Task: pick out, from 14 crystals of space group R3m, one with a density of 5.777 g/cm³ (within 0.100 g/cm³). The density comes from rev-vdW-DF2 runs in VASP, one crystal per run. We start from the mean atomic mass, which is known for all candidates:

| candidate | mean atomic mass (u) |
|---|---|
| ZrSi4Ge4C | 51 |
| SiGeSb2 | 86 |
| Al2Ga3Sb2N3 | 55 |
| Cd4SnTe4Se | 116 |
| FeBiSbTe4 | 128 |
| Al2Ga3P2N3 | 37 |
| Ga2TeSe2 | 85 |
| AlCuPBr | 50 |
| GaHgSeS | 95 |
| CdSnS2 | 74 |
| Si3Ge2PbC2 | 58 |
| Al2Ga3As2N3 | 45 |
| GeSn2C2 | 67 |
| GeBi2Te2Se2 | 129 |

For crystals of space group R3m, earlier results link mean atomic mass and density. Where the mean atomic mass is higher, the density is mostly higher too. That steers the search. GeSn2C2 comes first. Its density is 6.384 g/cm³. That is too high. So we pick a crystal with a lower mean atomic mass: ZrSi4Ge4C, whose mean atomic mass is 51 u. It gives 4.266 g/cm³. The last two results, joined by a straight line, point to a mean atomic mass of roughly 62 u. Next: Si3Ge2PbC2 (58 u), result 5.750 g/cm³. This is the crystal we were looking for.